Search over pressure for the target c-axis lattice thermal conductivity at 300 K of ScGaN2 (R-3m)

The goal is the pressure that brings the c-axis lattice thermal conductivity at 300 K of ScGaN2 (R-3m) to 17.89 W/(m K), with a tolerance of 0.40 W/(m K). The runs use PBEsol in Quantum ESPRESSO. Only the settings 0, 4, 8 and 16 GPa are available for runs.

The first run, at 0 GPa, gives 9.38 W/(m K). The first run uses a setting at the end of the available range and gives a value that is too low. Only settings on one side remain, so the next run uses 8 GPa, which gives 13.40 W/(m K). From a linear estimate on the last two points, the target lies at about 16.9 GPa. The run at the nearest setting, 16 GPa, gives 17.70 W/(m K). The result matches the target of 17.89 W/(m K) within the tolerance, and the search stops after three runs.